Task: find the pressure at which the volume per atom of Pb (fcc) reaches 30.5 Å³ within 0.1 Å³, using PBE calculations in GPAW. The available settings are 0, 1, 2 and 4 GPa, and no others.

Start at 0 GPa, which gives 31.8 Å³.

So far the value is too high, and pressure lowers the volume per atom. This points to 2 GPa, giving 30.4 Å³.

The result is close enough to 30.5 Å³, so the search is complete after two runs.

By interpolation, exactly 30.5 Å³ corresponds to about 1.86 GPa.